### The search for a given elastic constant C33 among crystals of space group R3m that contain oxygen

Calculations with MACE-MPA-0 in MACE are used to find, among 12 crystals of space group R3m that contain oxygen, a crystal with an elastic constant C33 of 184.47 GPa, within 6.00 GPa. The candidates are treated one at a time.

For each candidate, the volume per atom has been determined in previous calculations, as summarised in the table below.

| candidate | volume per atom (Å³) |
|---|---|
| ZrHf4C4O | 12.528 |
| CaSnO2 | 17.158 |
| NaCu3SO | 18.798 |
| Zn3CdO4 | 13.461 |
| RbKNb2O6 | 14.069 |
| MgSc2O4 | 12.455 |
| LuScO3 | 13.255 |
| Sc3ZnGaCdO8 | 12.458 |
| Zn6CdO7 | 13.004 |
| CoAgSO | 13.450 |
| Al4Bi3AsO12 | 11.797 |
| MgRh4O8 | 12.328 |

Among crystals of space group R3m that contain oxygen, a larger volume per atom has generally been found to accompany a lower elastic constant C33 in earlier results. The selection of candidates is guided accordingly.

The calculation for Sc3ZnGaCdO8, taken first, gives 246.20 GPa. This value is too high, so a crystal with a larger volume per atom is considered next: Zn3CdO4, whose volume per atom is 13.461 Å³. It gives 200.94 GPa. A straight line through the last two results places the target at a volume per atom of about 13.826 Å³. Of the remaining candidates, RbKNb2O6 comes nearest, with 14.069 Å³, and it gives 185.86 GPa. The deviation from the target lies within the tolerance. This crystal is accordingly the one sought, found after three runs.